This search asks which strain along [100] under uniaxial stress gives SiGe3O8 (C2/m) a band gap of 1.80 eV, within 0.01 eV. The calculations are done with PBEsol+D3 in SIESTA. Runs can be done at -2.4, -1.6, -0.8 and 0 %, but not at any setting in between or beyond.

We start at -0.8 % and get 1.86 eV. The value is above the target, but one run alone cannot tell us which way to move. A second run at -2.4 % gives 2.03 eV. From a straight line through the two latest results, the target should be reached at about -0.24 %. Running at 0 %, the nearest option, gives 1.80 eV. This lies within the tolerance, and we stop here after three runs.